The exercise asked which of 15 crystals of space group C222 had a Debye temperature of 180.9 K, within 20.0 K. The Debye temperature was calculated with PET-OMat-S in UPET, one candidate at a time. Before any runs were made, the mean atomic mass of every candidate was available, and the table listed it.

| candidate | mean atomic mass (u) |
|---|---|
| Nb2CrSi6 | 45.15 |
| TiTaSi3Ge | 64.28 |
| CuAuSn8 | 121.02 |
| Zr2TaGe6 | 88.80 |
| Zr3TaSi8 | 56.61 |
| V2Zn5Pt | 77.98 |
| HfTa2VO8 | 59.94 |
| ZrHf3O8 | 62.89 |
| ZrTa2Si6 | 69.07 |
| Co2NiCu2Ru3 | 75.86 |
| Lu2Fe3NiB4C2 | 53.62 |
| Ti2VMoSi8 | 38.94 |
| Ta2NbSi6 | 69.26 |
| V2Zn5In | 67.95 |
| ZnCdHgSe3 | 102.55 |

Among crystals of space group C222, earlier results showed that the Debye temperature was mostly lower where the mean atomic mass was higher. The search followed this trend.

1. The first candidate was HfTa2VO8, whose Debye temperature came out as 377.9 K.
2. The last value exceeded the target, so Zr2TaGe6, with its higher mean atomic mass of 88.80 u, was calculated next, giving 393.6 K.
3. The calculation for Zr2TaGe6 moved the result away from the target. The rule of thumb had not held here, so mean atomic mass could not be the whole story, and we went on. Since the last result was too high, a candidate with a higher mean atomic mass was taken. For CuAuSn8 (121.02 u), 133.4 K was obtained.
4. Since the value was below the target, the search moved to a lower mean atomic mass with ZnCdHgSe3, at 102.55 u, which gave 190.1 K.

This crystal fell within the tolerance, so the search was complete after four runs.